At which pressure does the linear thermal expansion coefficient at 300 K of BAs (zinc blende) reach 3.29 ×10⁻⁶/K, within 0.07 ×10⁻⁶/K? Calculations with PBEsol in VASP 6.6.1 answer this. The available settings are limited to 0, 3, 6, 9 and 12 GPa.

The search starts at 0 GPa, which gives 3.93 ×10⁻⁶/K. With the extreme setting, the first result was too high. The search therefore continued on the one remaining side with 3 GPa, which gave 3.50 ×10⁻⁶/K. Still short of the target after a step in the right direction, the search moves on to 9 GPa: 2.85 ×10⁻⁶/K. By a straight line through the two latest values, the target lies at about 4.9 GPa. At 6 GPa, the nearest setting, the result is 3.15 ×10⁻⁶/K. Settings 3 GPa and 6 GPa are neighbours, and the target of 3.29 ×10⁻⁶/K lies between their results. Neither result falls within the tolerance. The closest is 6 GPa, with 3.15 ×10⁻⁶/K. A linear interpolation between the two reaches the target at about 4.8 GPa.